**MnNF (Pmn2_1): search over pressure for a target lattice parameter b**

The question was at which pressure the lattice parameter b of MnNF (Pmn2_1) came to 4.7797 Å, within 0.0030 Å. This was answered by r2SCAN calculations in VASP 6.6.1. Only the settings 0, 2, 4 and 8 GPa were available for runs.

First run at 2 GPa: 4.7610 Å.

So far the result was too low. It is known that pressure usually shortens the lattice parameters. On that basis 0 GPa was chosen next. It gave 4.7780 Å. This result was close enough to the target of 4.7797 Å, within the tolerance, and the search was finished.